Among 9 crystals that contain niobium, which one has a mean nearest-neighbour distance equal to 2.24 Å, to within 0.03 Å? We answer this by calculating the mean nearest-neighbour distance of candidates in turn, using PBE in VASP.

Each candidate's mean atomic mass is available in advance, and the values are set out below.

```
candidate	structure	mean atomic mass (u)
Ta3Nb3C4	P3m1	86.96
NbMo3	P4/mmm	95.19
NbRu2WO8	P2/m	50.57
Hf2Nb	P-3m1	149.96
Ti5NbN6	P-3m1	34.69
HfNbN2	R-3m	74.85
LaNb2AlO8	Cm	39.97
NbVCrN3	P-62c	39.64
TaNbVN3	P-6m2	61.14
```

Earlier results for crystals that contain niobium show that those with a higher mean atomic mass mostly have a larger mean nearest-neighbour distance. We use this to guide the choice.

1. Starting with NbRu2WO8, the calculation gives 1.99 Å.
2. That is too low, so we turn to a crystal with a higher mean atomic mass: HfNbN2, whose mean atomic mass is 74.85 u. It gives 2.23 Å.

With this result we have found the crystal sought, and the search ends.